# Which biaxial strain in the (001) plane gives VMnAl2B2 (Amm2) the wanted density

I looked for the biaxial strain in the (001) plane that brings the density of VMnAl2B2 (Amm2) to 4.63 g/cm³, within 0.01 g/cm³, using PET-OMat-S in UPET and trying one setting after another. The settings open to us are -1, 0, +1 and +2 %, and no other values can be run.

The first setting was +1 %, with a result of 4.69 g/cm³.

Since the value was too high and stretching a crystal usually lowers its density, the sensible next step was +2 %. It gave 4.63 g/cm³.

Since this lies within the tolerance, the search was complete after two runs.